For TaP (I4_1md), the density should reach 10.98 g/cm³, within 0.01 g/cm³. The strain along [110] under uniaxial stress needed is found with LAK in VASP. Calculations are available only at -0.8, 0, +0.8 and +1.6 %.

The first run, at 0 %, gives 10.93 g/cm³.

−0.8 % comes next and gives 10.98 g/cm³. It was chosen because the value so far is too low and stretching a crystal usually lowers its density.

This is within the tolerance, so the search ends after two runs.